## Screening crystals that contain nitrogen for a given elastic constant C33

The task is to pick out, from 10 crystals that contain nitrogen, a crystal whose elastic constant C33 is 346.04 GPa within 10.00 GPa. Candidates are run one after another with PET-OMAD-S in UPET 0.3.1.

Previously calculated volume per atom per candidate:

```
candidate           volume per atom (Å³)
Ga2In3Sb4N (R3m)                   27.95
Y2Sc2GaN5 (I4/mmm)                 12.29
HgSiN2 (R3m)                       12.23
CaSiBN (P4/nmm)                    12.49
Ta2WN3 (P-6)                       11.03
AlSn2N (P6_3/mmc)                  18.16
Ti3Ta2Nb2N7 (R3m)                   9.99
ScVNO (R3m)                         9.68
ZnSiN2 (P3m1)                      10.46
Hf3Si3N8 (P31c)                    13.27
```

For crystals that contain nitrogen, a larger volume per atom has mostly gone with a lower elastic constant C33 in earlier results. This guides the choice here. First candidate: AlSn2N, elastic constant C33 80.67 GPa. Going to a smaller volume per atom because the value is too low: ScVNO, volume per atom 9.68 Å³, result 351.25 GPa. Match found: this is the crystal that was looked for. Search closed.